To find a crystal with an ionisation energy of 4.8 eV (tolerance 0.1 eV) among 10 films with (001) faces, we calculated candidates individually with optB88-vdW in CP2K.

Below, the candidates are listed together with their band gap, taken from earlier calculations.

| candidate | crystal structure | film | band gap (eV) |
|---|---|---|---|
| PbSe(001) | rock salt | 9.3 Å | 0.88 |
| Ge5Se2O8(001) | – | 9 Å, Se at the surface | 1.12 |
| KVSe2(001) | C2/c | 5.2 Å | 0.43 |
| HfO2(001) | P2_1/c | 7.8 Å | 4.07 |
| CsI3(001) | Pnma | 10.1 Å | 1.56 |
| ZnWO4(001) | P2/c | 4.9 Å | 3.93 |
| GeO2(001) | – | 9 Å, O at the surface | 2.01 |
| TlBr(001) | rock salt | 13.5 Å | 2.63 |
| ZrTiO4(001) | P2_12_12 | 11.4 Å | 2.46 |
| Ge5S2O8(001) | – | 9 Å, S at the surface | 1.45 |

The choice of the next candidate was based on earlier results for films with (001) faces, in which a larger band gap mostly accompanies a higher ionisation energy.

1. With HfO2(001) as the first candidate, the ionisation energy is 7.5 eV.
2. Next, GeO2(001) was chosen for its smaller band gap of 2.01 eV, since the previous value was too high. It yields 8.2 eV.
3. For GeO2(001), the value departs from the target despite the rule of thumb, showing that the band gap is not all that matters. We proceeded with the search. With the value above the target, we turned to PbSe(001), whose band gap is smaller at 0.88 eV, giving 4.7 eV.

Since its value matches the target of 4.8 eV within the tolerance, this crystal is the one that was looked for.